Among 11 crystals of space group I4/mmm, a crystal with a maximum zone-centre phonon frequency without LO shift of 151.69 cm⁻¹ ± 10.00 cm⁻¹ is sought. Candidates are calculated one by one with PBE+D3(BJ) in CP2K. For each candidate, the mean nearest-neighbour distance from earlier calculations is as follows.

| candidate | mean nearest-neighbour distance (Å) |
|---|---|
| Ag2Se | 2.7411 |
| Al3Cu | 2.7339 |
| SrAl4 | 2.7729 |
| Sb2TeS2 | 2.8575 |
| Al3In | 2.9582 |
| K3BrCl2 | 3.1489 |
| In2Se | 3.1431 |
| Bi2SeO2 | 2.5378 |
| LaB2 | 1.9267 |
| InPb2 | 3.3940 |
| In2TeS2 | 2.8302 |

The selection uses a trend seen in earlier results for crystals of space group I4/mmm: a larger mean nearest-neighbour distance mostly comes with a lower maximum zone-centre phonon frequency without LO shift. Starting with Bi2SeO2 gives 438.30 cm⁻¹. Above target, so the next choice is Sb2TeS2, with a larger mean nearest-neighbour distance of 2.8575 Å. It yields 298.53 cm⁻¹. Linear estimate from the last two points: target at a mean nearest-neighbour distance of about 3.1934 Å. Closest remaining candidate: K3BrCl2, at 3.1489 Å. Result: 149.73 cm⁻¹. This meets the target within the tolerance, and the search among the crystals ends here.